Task: find the biaxial strain in the (11-20) plane at which Al2GaN3 (P3m1) has a minimum direct gap of 2.982 eV (tolerance 0.010 eV). Calculations are run with PBEsol in VASP 6.6.1. No settings other than -1, 0, +1 and +2 % can be run.

Starting at 0 %, a value of 2.953 eV is found. Below target. To learn the direction, -1 % is tried next: 3.023 eV. No setting meets the tolerance. The target of 2.982 eV lies between the results for -1 % and 0 %, which are neighbouring settings, but neither result is close enough. The closest is 0 %, with 2.953 eV. A straight line between the two results reaches the target at about -0.4 %.